Our task is to find the biaxial strain in the (001) plane that brings the density of Si11Ge5 (Pm) to 3.380 g/cm³, within 0.005 g/cm³. Each trial is a calculation with Tersoff, run in LAMMPS 22 Jul 2025. The choice is restricted. Runs are possible at -1, -0.5, 0, +0.5 and +1 %, and not at values in between.

We start at 0 %. The result is 3.354 g/cm³. Here the result is too low. Since stretching a crystal usually lowers its density, we can tell where to look rather than guess. The next run uses -0.5 %, and it yields 3.380 g/cm³. This meets the target of 3.380 g/cm³ within the tolerance. The search took two runs.